## InAs (zinc blende): share of In replaced by Ga needed for a given density

Target: a density of 5.274 g/cm³ (within 0.030 g/cm³) for InAs (zinc blende). The share of In replaced by Ga is varied and each setting is calculated with PBEsol in GPAW. Calculations are available only at 0, 25, 50, 75 and 100 %.

At 25 %, the starting point, the result is 5.535 g/cm³. Above target, direction unknown: a run at 75 % gives 5.346 g/cm³. A linear estimate through the last two points gives about 94 %, so the next run is at 100 %. It yields 5.217 g/cm³. The search ends without a setting that satisfies the tolerance. The results for the neighbours 75 % and 100 % lie on either side of 5.274 g/cm³. The better of the two is 100 %, at 5.217 g/cm³. Linear interpolation between them suggests a setting of about 89 %.